Finding the shear strain between [100] and [010] that gives Al6Sb3As2P (Cm) its target band gap

The question for Al6Sb3As2P (Cm) is at which shear strain between [100] and [010] its band gap reaches 0.362 eV, within 0.005 eV. We answer it with PBE+D3(BJ) calculations in GPAW. The geometries were taken as relaxed with PBEsol, a different method from the one used for these results. For this study, runs are limited to 0, +0.75, +1.5 and +2.25 %, with nothing in between.

We start at 0 % and get 0.464 eV. Run one was already at the end of the range, and the value was too high. That leaves one direction to go, so the next run used +0.75 %. Result: 0.433 eV.

A linear estimate from the last two points puts the target near +2.47 %, so we run the closest setting, +2.25 %, and get 0.365 eV. Good enough: it is inside the tolerance band around 0.362 eV, so no further runs are needed.